## Setting the strain along [100] under uniaxial stress for a given uniaxial stress of Al3Ga3AsP5 (Pmm2)

The question is at which strain along [100] under uniaxial stress the uniaxial stress of Al3Ga3AsP5 (Pmm2) reaches 0.429 GPa, within 0.090 GPa. It is answered by GFN1-xTB calculations in tblite. Only the settings -1, -0.5, +0.5 and +1 % can be used for the runs.

First, −0.5 % is tried. This gives −0.463 GPa. It is known that more stretching needs more tensile stress. With the current value too low, the search was therefore moved to +0.5 %, which gave 0.443 GPa. With this, the target of 0.429 GPa is met within the tolerance, and the search is ended.